# Finding the strain along [0001] under uniaxial stress that gives Ba3AsPO8 (R3m) a chosen band gap

Task: find the strain along [0001] under uniaxial stress at which Ba3AsPO8 (R3m) has a band gap of 6.24 eV, give or take 0.01 eV. Each run uses HSE06@PBE in GPAW. The structures were relaxed beforehand with r2SCAN. The available settings are 0, +1.5, +3 and +4.5 %. No others can be run.

We start at +1.5 %. The result is 6.35 eV.

That is too high. One run cannot show which way to go, so we try a second setting, at +4.5 %. It gives 6.24 eV.

This meets the target of 6.24 eV. We stop here.